### Biaxial strain in the (0001) plane as a means of fixing the density of NbW3Te4S4 (P3m1)

For NbW3Te4S4 (P3m1), the biaxial strain in the (0001) plane is sought that gives a density of 8.40 g/cm³, with a tolerance of 0.02 g/cm³. All runs use PBE+D3(BJ) in VASP. Calculations can be carried out at the following settings only: -1.2, 0, +1.2 and +2.4 %.

An initial run at 0 % returns 8.55 g/cm³. The current result is too high. It is known that stretching a crystal usually lowers its density, so the search moves to +1.2 %, where the value is 8.39 g/cm³. The value is within the tolerance, which ends the search after two runs. Exactly 8.40 g/cm³ would, by interpolation, correspond to about +1.13 %.